Exercise: matching an electron affinity within a set of sheets that contain sulfur

Among 11 sheets that contain sulfur, we search for one with an electron affinity of 3.679 eV within 0.070 eV, calculating each candidate separately with rev-vdW-DF2 in CP2K. For each candidate, the band gap from earlier calculations is listed here.

| candidate | form | band gap (eV) |
|---|---|---|
| ZrHf3SeS7 | single layer | 0.967 |
| GeS | 3 layers | 1.411 |
| PtS2 | turned 180°, S over S | 1.406 |
| TiS2 | 2 layers | 0.396 |
| HfSeS | single layer | 0.831 |
| WTeS | 2 layers | 0.989 |
| SnS | single layer | 1.621 |
| HfS3 | single layer | 1.181 |
| VReMo2S8 | single layer | 1.401 |
| WMoS4 | 2 layers | 1.214 |
| PtSnS4 | single layer | 1.282 |

To guide the choice, we use a trend from earlier results for sheets that contain sulfur: those with a larger band gap mostly have a smaller electron affinity. We begin with PtSnS4 and obtain 5.080 eV. To bring the value down, SnS is calculated (band gap 1.621 eV, larger): 3.142 eV. A straight line through the last two results puts the target at a band gap of about 1.527 eV. Of the remaining candidates, GeS (1.411 eV) comes nearest and gives 3.720 eV. That result matches the target of 3.679 eV, and the search stops after three runs.